Finding the thickness of a film with (110) faces that gives MnNiSb (half-Heusler) a chosen density of states near the Fermi level

We want to find the thickness of a film with (110) faces at which MnNiSb (half-Heusler) has a density of states near the Fermi level of 0.343 states/eV per atom, give or take 0.010 states/eV per atom. The runs use PBEsol in VASP. The choice is limited to 4.1, 6.2, 8.2 and 10.3 Å. Runs at other settings are not possible.

Our starting point is 4.1 Å, which gives 0.648 states/eV per atom. Because the first run already sat at the end of the range and came out too high, every remaining setting lies on one side of it. We therefore continued with 8.2 Å and obtained 0.374 states/eV per atom. Still short of the target, though the direction is right. A run at 10.3 Å gives 0.344 states/eV per atom. That is close enough to the target of 0.343 states/eV per atom, and the search stops after three runs.